Task: find the biaxial strain in the (100) plane at which the net spin moment per atom of Fe4Ge7Sn (Amm2) reaches 0.353 μB, within 0.004 μB. Each run calculates the net spin moment per atom with PBEsol in VASP. Each run must use one of the following settings: -2, -1, 0, +1 and +2 %.

At 0 %, the first calculation gives 0.378 μB. To find the direction from a result that is too high, a second run is made at -2 %, giving 0.328 μB. From a straight line through the last two results, the target lies near -1.0 %. At -1 %, the closest available setting, the result is 0.354 μB. With this result inside the tolerance, the search for 0.353 μB is complete.